Which of 13 crystals of space group R-3m that contain silicon has a density of 11.390 g/cm³, within 0.300 g/cm³? To find out, we run PBE calculations in the unnamed code, one candidate per run.

What we have to start with is the mean atomic mass of each one:

\begin{tabular}{lr}
\hline
candidate & mean atomic mass (u) \\
\hline
Si2F & 25.1 \\
BeSi & 18.5 \\
Hf2Si3 & 88.2 \\
Si3As2 & 46.8 \\
Ti2Si3 & 36.0 \\
Mg5SiN2 & 22.2 \\
Si2Cl & 30.5 \\
SiB5 & 13.7 \\
Si2S3 & 30.5 \\
Si4Ge & 37.0 \\
Ta3Si2 & 119.8 \\
Li3SiS2 & 18.8 \\
Si2Br & 45.4 \\
\hline
\end{tabular}

We can lean on earlier results here. For crystals of space group R-3m that contain silicon, a higher mean atomic mass mostly comes with a higher density.

Our first calculation is for Si3As2, which comes to 4.184 g/cm³. Below the target. Next is Ta3Si2, whose mean atomic mass is higher at 119.8 u, giving 11.364 g/cm³. So the search is over, since this crystal is the one being looked for.